The task is to find which of 9 crystals of space group P-62m has an elastic constant C33 of 107.04 GPa, within 10.00 GPa. We calculate the elastic constant C33 one candidate at a time with PET-OMAD-S in UPET. The table below lists the volume per atom of each candidate from earlier calculations.

| candidate | volume per atom (Å³) |
|---|---|
| NaSrP | 24.737 |
| BaI2 | 40.163 |
| Pd5Mo | 14.510 |
| Mg4PCl5 | 24.142 |
| Mg4PBr5 | 27.928 |
| Rh5Mo | 13.658 |
| Re3Bi2S3 | 19.036 |
| BaF2 | 17.426 |
| Mg4PI5 | 34.003 |

The choice draws on earlier results for crystals of space group P-62m: where the volume per atom is larger, the elastic constant C33 is mostly lower.

First, Mg4PCl5 yields 95.47 GPa. The result falls short of the target. We move to a smaller volume per atom and take Re3Bi2S3 (19.036 Å³), which yields 78.65 GPa. The value for Re3Bi2S3 goes the wrong way despite its volume per atom. The rule of thumb has limits, and the search carries on. To raise the value, we pick a crystal with a smaller volume per atom, BaF2 at 17.426 Å³. It gives 102.51 GPa. This crystal meets the target of 107.04 GPa, so the search ends after three runs.